Here is the question. At which biaxial strain in the (0001) plane does the density of HfSiC2 (P3m1) reach 7.296 g/cm³, within 0.010 g/cm³? We answer it with PBEsol calculations in Quantum ESPRESSO. The catch is that runs exist for -1.6, -0.8, 0, +0.8 and +1.6 % and for nothing in between.

First try: 0 %. That gives 7.342 g/cm³.
The value came out too high. What we know is that stretching a crystal usually lowers its density. So +0.8 % is the sensible next step. It gives 7.292 g/cm³.
This is close enough to 7.296 g/cm³. We are done, after two runs.
Interpolating between the runs, exactly 7.296 g/cm³ would come at about +0.736 %.